**Search over biaxial strain in the (001) plane for a target density in Pt2SiGe (Pmma)**

The target is a density of 13.35 g/cm³ for Pt2SiGe (Pmma), with a tolerance of 0.03 g/cm³. We vary the biaxial strain in the (001) plane and compute each setting with PET-OMAD-S in UPET. Runs are possible only at -2, -1, 0, +1 and +2 %, and the search therefore stays within this set.

At 0 %, the first calculation yields 13.50 g/cm³. So far the value is too high. We know that stretching a crystal usually lowers its density. The next run therefore uses +2 % and returns 13.15 g/cm³. The last two runs define a line that meets the target at roughly +0.9 %. We take the nearest setting, +1 %, and get 13.33 g/cm³. At +1 % the value is 13.33 g/cm³, close enough to 13.35 g/cm³. The search takes three runs.